# Finding the biaxial strain in the (0001) plane that gives Sr2NCl (R-3m) a chosen maximum zone-centre phonon frequency without LO shift

Using PET-MAD-S 1.6 in UPET, we look for the biaxial strain in the (0001) plane that brings the maximum zone-centre phonon frequency without LO shift of Sr2NCl (R-3m) to 426.0 cm⁻¹, within 2.0 cm⁻¹. You may choose only among -4.5, -3, -1.5 and 0 %, since no other settings can be run.

The search begins with a run at 0 %, which gives 393.3 cm⁻¹. The first run used a setting at one end of the range, and its value came out too low. Only settings on one side remain, so the next run uses −1.5 %. It gives 403.7 cm⁻¹. A linear estimate from the last two runs puts the target near −4.7 %. The nearest setting we can use is −4.5 %. It gives 426.4 cm⁻¹. This is within the tolerance, so the search ends after three runs.